For CuI (zinc blende), which pressure brings the minimum direct gap to 1.00 eV, give or take 0.01 eV? We find out by running PBEsol in PySCF. Only the settings 0, 0.5, 1 and 2 GPa can actually be computed here.

A first run at 0.5 GPa comes out at 1.02 eV. The value is too high, and one run alone does not show the direction, so we add a run at 0 GPa. Result: 0.99 eV. This lands close enough to 1.00 eV, and we stop.